In this part I wanted to find out which of 14 crystals of space group C2 has a maximum zone-centre phonon frequency without LO shift of 362.90 cm⁻¹, within 10.00 cm⁻¹. I calculated the maximum zone-centre phonon frequency without LO shift for one candidate at a time with PET-OMAD-S in UPET.

The candidates and their known mean atomic mass are given in the following table.

| candidate | mean atomic mass (u) |
|---|---|
| Si5Ge6Pb | 65 |
| TiNbSi3Ge | 50 |
| Ta2Nb2AsP3 | 89 |
| NbW2CN2 | 83 |
| AlIn4As3P2 | 77 |
| AlIn3Sb2As2 | 96 |
| TiTaSi3Ge | 64 |
| Ta3SiGe5 | 104 |
| Mg6TeSe3S2 | 48 |
| TiVSi3Ge | 43 |
| Sc4AlGaN6 | 30 |
| YScN2 | 40 |
| MgHgSnSe2S2 | 81 |
| BiSbTe2Se | 133 |

My choice was guided by a trend in earlier results for crystals of space group C2: those with a higher mean atomic mass mostly have a lower maximum zone-centre phonon frequency without LO shift.

For Mg6TeSe3S2, the first candidate, I got a maximum zone-centre phonon frequency without LO shift of 324.43 cm⁻¹.

Since the result was below the target, I moved to a lower mean atomic mass and tried YScN2 (40 u), which gave 616.39 cm⁻¹.

Since the result was above the target, I moved to a higher mean atomic mass and tried TiVSi3Ge (43 u), which gave 426.15 cm⁻¹.

In the end, the search gave no crystal in the range I needed. My results and the search rule placed the wanted mean atomic mass between 43 u and 48 u, and none of the candidates still open to me has a value there. The nearest result I obtained belongs to Mg6TeSe3S2, with 324.43 cm⁻¹.